Which of the films that contain selenium has the wanted electron affinity?

Among 13 films that contain selenium, the one with an electron affinity of 5.354 eV is to be found, to within 0.040 eV. The candidates are calculated one at a time in Quantum ESPRESSO with PBEsol. The table below gives the band gap for each candidate, as obtained in earlier calculations.

```
candidate	crystal structure	film	band gap (eV)
Zn4CdSeS4(11-20)	R3m	7.8 Å	2.079
Hg2TeSe(110)	Pmc2_1	7.7 Å	0.591
Cd4Te2SeS(11-20)	R3m	6.6 Å	1.476
Cd3HgTe3Se(11-20)	R3m	9.1 Å	1.136
BaSeO3(010)	P2_1/m	11.3 Å	3.465
ZnHgSe2(11-20)	P3m1	8.3 Å	1.222
Mg2Zn2SeS3(11-20)	P3m1	3.9 Å	2.900
MgGeSe3(11-20)	R3c	13.2 Å	0.551
Hg2SeS(010)	Cm	6.4 Å	1.161
PbSe(001)	rock salt	12.3 Å	0.841
ZnCd2SeS2(010)	Imm2	12.2 Å	1.400
Sn2PbSe2S(10-10)	P-3m1	14.5 Å	0.240
MgHg2SeS2(100)	I-4m2	6.3 Å	1.016
```

Earlier results for films that contain selenium show that those with a larger band gap mostly have a smaller electron affinity. This is used to guide the choice of the next candidate.

1. To begin with, the electron affinity of MgHg2SeS2(100) is calculated. It is 4.407 eV.
2. This result is too low, so a crystal with a smaller band gap is chosen next: MgGeSe3(11-20), whose band gap is 0.551 eV. It gives 5.381 eV.

This crystal is therefore the one that was looked for, and the search is complete.